Tuning the volume per atom of Ni3TeO6 (R3) by biaxial strain in the (0001) plane

Using PBEsol in VASP 6.6.1, we search for the biaxial strain in the (0001) plane at which Ni3TeO6 (R3) has a volume per atom of 10.06 Å³, to within 0.02 Å³. Calculations are available only at -2, -1, 0, +1 and +2 %.

The first run, at 0 %, gives 10.19 Å³.

It is known that stretching a crystal usually gives it more volume. As the result was too high, the search moved to -1 % and obtained 10.10 Å³.

The change went the right way but fell short. Continuing to -2 % gives 10.01 Å³.

The search ends unsuccessfully: -2 % and -1 % are neighbours whose results enclose 10.06 Å³, yet both miss the tolerance. Interpolating linearly gives about -1.4 %. Of the two, -1 % is closer, at 10.10 Å³.